The task is to find the biaxial strain in the (001) plane at which Cu2HgGeS4 (I-42m) has a band gap of 0.40 eV, to within 0.01 eV. Calculations with r2SCAN, performed in VASP, provide the answer. Calculations can be carried out only at the following settings: -2, -1, 0 and +1 %.

A first calculation is made at -2 %. The result is 0.44 eV.

An initial value above the target, obtained at the limit of the range, left settings on only one side to try. Next was -1 %: 0.40 eV. This result lies within the tolerance of the target, and the search ends here.